**The pressure required for a chosen volume per atom in SiO2 (P3_121)**

The problem is to find the pressure at which the volume per atom of SiO2 (P3_121) reaches 11.7 Å³, within 0.1 Å³. Calculations with PBE in VASP are used to answer it. The search is restricted to the settings at which runs can be performed, namely 0, 3, 6 and 12 GPa.

A first calculation at 0 GPa gives a value of 13.4 Å³. We know from physics that pressure lowers the volume per atom. With the present value too high, the appropriate next setting is 6 GPa, and the calculation there gives 11.7 Å³. This agrees with the target within the tolerance, and the search concludes.